Searching films that contain titanium for a target density of states near the Fermi level

We search 9 films that contain titanium for one with a density of states near the Fermi level of 1.1 states/eV per atom, within 0.1 states/eV per atom, and calculate each candidate in turn with r2SCAN+SOC in the unnamed plane-wave code. For each candidate, we already know the mean nearest-neighbour distance from previous calculations. The table collects these values.

| candidate | crystal structure | film | mean nearest-neighbour distance (Å) |
|---|---|---|---|
| Ti2ReMoSi2(10-10) | – | 8 Å, Mo at the surface | 2.481 |
| Hf2TiCN2(001) | I4/mmm | 20.6 Å | 2.189 |
| Ti3Sn(10-11) | P6_3/mmc | 6.9 Å | 2.707 |
| Ti2ReWSi2(10-10) | – | 8 Å, W at the surface | 2.490 |
| HfTi4N4(001) | I4/m | 6.3 Å | 2.057 |
| TiMo8(100) | I4/mmm | 9.4 Å | 2.611 |
| TiRu2Si(110) | Heusler | 10.5 Å | 2.536 |
| TiReSi(10-10) | – | 8 Å, Re at the surface | 2.480 |
| TiMo(010) | Cmmm | 11.7 Å | 2.663 |

Among films that contain titanium, a larger mean nearest-neighbour distance mostly goes with a higher density of states near the Fermi level, according to earlier results. This guides which candidate we try. First comes Ti2ReWSi2(10-10), with a result of 0.8 states/eV per atom. Too low, so we pick TiMo(010), with a larger mean nearest-neighbour distance of 2.663 Å, and get 1.1 states/eV per atom. This crystal meets the target of 1.1 states/eV per atom, so the search ends after two runs.